### The in-plane Young's modulus of sheets that contain sulfur: a search for a wanted value

We now ask which of 12 sheets that contain sulfur has an in-plane Young's modulus of 96 N/m, within 3 N/m. The in-plane Young's modulus is calculated with LDA in SIESTA, one candidate at a time.

Before starting, it helps to recall the mean nearest-neighbour distance of the candidates, known from earlier calculations:

```
candidate  mean nearest-neighbour distance (Å)
WS2                                      2.394
MoSeS                                    2.437
BiSbTe2S                                 2.920
MoS2                                     2.389
ZrSeS                                    2.597
GeSeS                                    2.474
TaS2                                     2.442
HfSeS                                    2.555
Tl2S                                     2.861
NbS2                                     2.456
InBiTe2S                                 2.863
SnSeS                                    2.628
```

The choice is guided by what earlier results show for sheets that contain sulfur. Within this group, a larger mean nearest-neighbour distance mostly comes with a lower in-plane Young's modulus. We begin with SnSeS, which gives 67 N/m. This is too low, so we turn to a crystal with a smaller mean nearest-neighbour distance: GeSeS, whose mean nearest-neighbour distance is 2.474 Å. It gives 55 N/m. With GeSeS, the value moved away from the target rather than towards it. The mean nearest-neighbour distance alone does not settle the question, so the search continues. We are below the target, and a crystal with a smaller mean nearest-neighbour distance comes next: MoS2, at 2.389 Å. Its result is 139 N/m. The last two results give a linear estimate. The target should lie at a mean nearest-neighbour distance of about 2.433 Å. Among those left, MoSeS is closest at 2.437 Å. It yields 126 N/m. Since the value is too high, the next candidate should have a larger mean nearest-neighbour distance. We take NbS2, with 2.456 Å, which gives 94 N/m. With this, the target of 96 N/m is met, and the search among the crystals ends.